For Cs2Ge2Br3Cl3 (P-4m2), the pressure is sought at which the band gap comes to 0.82 eV, with a tolerance of 0.02 eV. Each run is a PBE calculation in PySCF. Calculations are available only at 0, 0.5, 1, 1.5 and 2 GPa.

The initial run is made at 0 GPa and gives 0.89 eV. A value that is too high at the extreme setting of the range leaves only one direction open. The search continued with 1 GPa and obtained 0.73 eV. A straight line through the previous two results crosses the target at about 0.44 GPa. Taking the nearest available setting, 0.5 GPa, yields 0.81 eV. This meets the target 0.82 eV within the tolerance, and no further run is needed.